Which of 8 crystals of space group Cc that contain selenium has a band gap of 1.111 eV, within 0.050 eV? The band gap is calculated with PBEsol in Quantum ESPRESSO 7.5, one candidate at a time. Earlier calculations give the formation energy of each candidate, listed below.

```
candidate  formation energy (eV/atom)
AlInSe3                        -0.644
BaSeS                          -1.426
Hg2SeS                         -0.177
GaCuTeSe                       -0.325
Cu2GeSe3                       -0.223
AlCuSeS                        -0.714
GaAgTeSe                       -0.302
AlGaSe3                        -0.677
```

In earlier results for crystals of space group Cc that contain selenium, those whose formation energy is higher mostly have a smaller band gap. The selection follows this rule, restricted to crystals of space group Cc that contain selenium.

The first candidate is GaAgTeSe, with a band gap of 0.219 eV.

The result falls short of the target. Next is AlGaSe3, whose formation energy is lower at -0.677 eV/atom, and it gives 1.444 eV.

A linear estimate through the last two points gives a formation energy of about -0.575 eV/atom, so AlInSe3, at -0.644 eV/atom, is next. It yields 1.094 eV.

This crystal is the one sought, and the search ends after three runs.